This search asks at which biaxial strain in the (001) plane TiO2 (I4_1/amd) reaches a band gap of 2.192 eV, within 0.010 eV. VASP 6.6.1 with PBEsol supplies the values. Only the settings -1, 0, +1 and +2 % are available for a run, and the search stays within them.

At 0 %, the first calculation yields 2.077 eV. The value is too low, but one run cannot tell us the direction. So we try +1 % and obtain 1.982 eV.

A linear estimate from the last two runs puts the target near -1.2 %. We run the nearest available setting, -1 %, and obtain 2.186 eV. This meets the target of 2.192 eV within the tolerance, after three runs in total.